Matching a wanted transverse speed of sound within crystals that contain cadmium

Among 13 crystals that contain cadmium, we look for one whose transverse speed of sound equals 1.879 km/s, within 0.040 km/s, calculating one candidate after another with AM05 in SIESTA. The table below collects the mean nearest-neighbour distance of the candidates from earlier calculations.

| candidate | structure | mean nearest-neighbour distance (Å) |
|---|---|---|
| CsRbCd2Br6 | Fm-3m | 3.0044 |
| CdSe | wurtzite | 2.6612 |
| MgCd2Te3 | P6_3mc | 2.8279 |
| Ga2CdO4 | I-4 | 1.9114 |
| InCd2AgSe4 | I-42m | 2.6286 |
| Mg2ZnCdO4 | Pm | 2.0071 |
| ZnCdSn2O6 | R3 | 2.0775 |
| LiLaCdSb2 | Pmmm | 2.9998 |
| ZnCd3Se4 | P-43m | 2.5250 |
| RbKCd2F6 | Fm-3m | 2.4041 |
| Cd2TeSe | P3m1 | 2.6808 |
| MgCdO2 | P3m1 | 2.0453 |
| CdS | wurtzite | 2.5422 |

Earlier results for crystals that contain cadmium show that those with a larger mean nearest-neighbour distance mostly have a lower transverse speed of sound. This guides the choice of the next candidate.

1. The first candidate is CsRbCd2Br6, with a transverse speed of sound of 1.631 km/s.
2. The result lies below the target. We move to a smaller mean nearest-neighbour distance and take MgCd2Te3 (2.8279 Å), which yields 1.555 km/s.
3. The value for MgCd2Te3 departs from the target instead of approaching it, so the mean nearest-neighbour distance alone does not guide the search reliably. Further candidates follow. To bring the result up toward the target, we choose a smaller mean nearest-neighbour distance: CdS with 2.5422 Å, giving 1.882 km/s.

The calculation for CdS returns 1.882 km/s, close enough to 1.879 km/s. The search takes three runs.